Among 15 bromine-doped crystals, I wanted one with a change in volume per atom of 2.8 %, to within 0.1 %. The change in volume per atom was calculated with PBEsol in the unnamed code for one candidate at a time. The distance to the site's neighbours of each candidate is already known from earlier calculations, and I list it in the table below.

\begin{tabular}{lrrr}
\hline
candidate & crystal structure & defect & mean distance to neighbours (Å) \\
\hline
Cu2HgSiTe4 & I-42m & Br-doped, cell of 32 atoms & 2.869 \\
GaAs & wurtzite & Br-doped, cell of 48 atoms & 2.766 \\
ZnSnP2 & I-42d & Br-doped, cell of 32 atoms & 2.771 \\
ScInSe2 & R3m & Br-doped, cell of 28 atoms & 2.765 \\
Mg2Cd3Te3Se2 & Cm & Br-doped, cell of 30 atoms & 2.874 \\
CuAsS & Pnma & Br-doped, cell of 24 atoms & 2.600 \\
Zn2SeS & Pmn2\_1 & Br-doped, cell of 32 atoms & 2.654 \\
LaAlO3 & R-3c & Br-doped, cell of 40 atoms & 2.261 \\
Ti5Se4 & I4/m & Br-doped, cell of 27 atoms & 2.642 \\
MgCdSeS & Pmm2 & Br-doped, cell of 32 atoms & 2.811 \\
CdAg2SnSe2S2 & Fmm2 & Br-doped, cell of 32 atoms & 2.862 \\
HfO2 & P2\_1/c & Br-doped, cell of 24 atoms & 2.539 \\
Mg2Hg2TeSe3 & R3m & Br-doped, cell of 32 atoms & 2.913 \\
TiO2 & P4\_2/mnm & Br-doped, cell of 48 atoms & 2.425 \\
ZnInAsTe & R3m & Br-doped, cell of 28 atoms & 2.819 \\
\hline
\end{tabular}

The choice follows a trend seen earlier among bromine-doped crystals, where a larger distance to the site's neighbours mostly goes with a smaller change in volume per atom.

The search starts at Br-doped Cu2HgSiTe4, whose change in volume per atom is 1.0 %. Since the result is below the target, I picked Br-doped Ti5Se4, with a smaller distance to the site's neighbours of 2.642 Å. Its result is 0.0 %. For Br-doped Ti5Se4 the value went the wrong way despite its distance to the site's neighbours. The rule of thumb does not hold every time, and I carried on. To bring the value up I chose Br-doped TiO2, with a smaller distance to the site's neighbours (2.425 Å). It gives 3.9 %. The linear estimate from the last two points gives a distance to the site's neighbours of about 2.486 Å. Of the remaining crystals, Br-doped HfO2 comes closest at 2.539 Å, with 4.2 %. Br-doped HfO2 did not follow the rule of thumb and moved away from the target, so distance to the site's neighbours alone does not decide it. The search goes on. To bring the value down I chose Br-doped CuAsS, with a larger distance to the site's neighbours (2.600 Å). It gives 2.8 %. This is the crystal I was looking for, so the search ends here.